On the share of Hf replaced by Nb needed for a given volume per atom in HfC (rock salt)

To find the share of Hf replaced by Nb that brings the volume per atom of HfC (rock salt) to 11.970 Å³ within 0.060 Å³, runs with LDA in GPAW 26.7.0 are made at several settings. Runs could be performed at 0, 25, 50, 75 and 100 % and at no other settings.

A first calculation at 25 % gives 11.661 Å³. A second run at 75 % is needed, because the value is too low and one run does not reveal which way to move. It gives 11.044 Å³. The direction was wrong. On the other side, at 0 %, the value is 12.005 Å³. The result falls within the tolerance, which concluded the search.